**Finding the pressure that gives W (bcc) a chosen product of resistivity and mean free path**

This section looks for the pressure that gives W (bcc) a product of resistivity and mean free path of 7.626 ×10⁻¹⁶ Ω m², allowing a tolerance of 0.030 ×10⁻¹⁶ Ω m². The calculations were carried out with PW91 in FLEUR. The crystal structures had already been relaxed with PBEsol before these calculations were done. The calculations were limited to the settings 0, 4, 8, 12 and 16 GPa. Any answer therefore refers to one of these values rather than to a point in between.

Starting at 0 GPa gives a value of 7.783 ×10⁻¹⁶ Ω m². The first run used the setting at one end of the available range, and the value it gave was too high. This meant that only the settings on one side of it were left to try, so the next run used 4 GPa, which gave 7.609 ×10⁻¹⁶ Ω m². Since this is within the tolerance, the search stopped at this point, having taken two runs.